Target: a bulk modulus of 292.0 GPa, within 7.0 GPa. The candidates are 9 crystals of space group R-3m. Their bulk modulus is calculated one by one with MACE-MPA-0 in MACE 0.3.16.

For each candidate, the mean nearest-neighbour distance is known from previous calculations. The table collects these values.

| candidate | mean nearest-neighbour distance (Å) |
|---|---|
| Co3PtSiS2 | 2.28 |
| ZrV4N5 | 2.08 |
| Ti4AlN5 | 2.08 |
| GeB4 | 1.86 |
| TiSi5N8 | 1.84 |
| KAsO2 | 2.35 |
| Hf2InFe4As | 2.53 |
| NiIrSi4 | 2.37 |
| CaGe2 | 2.74 |

Earlier results cover crystals of space group R-3m. In them, a lower bulk modulus usually accompanies a larger mean nearest-neighbour distance. That trend guides which candidate comes next. The opening candidate is NiIrSi4, with a result of 169.4 GPa. Too low. The next pick is GeB4, whose mean nearest-neighbour distance is smaller, at 1.86 Å. The result is 166.1 GPa. Against the rule of thumb, GeB4 moved the value away from the target. The mean nearest-neighbour distance does not settle everything. The search carries on. With the result below the target, I go to a smaller mean nearest-neighbour distance and calculate TiSi5N8 (1.84 Å). It gives 294.3 GPa. This crystal is the one sought. The search ends.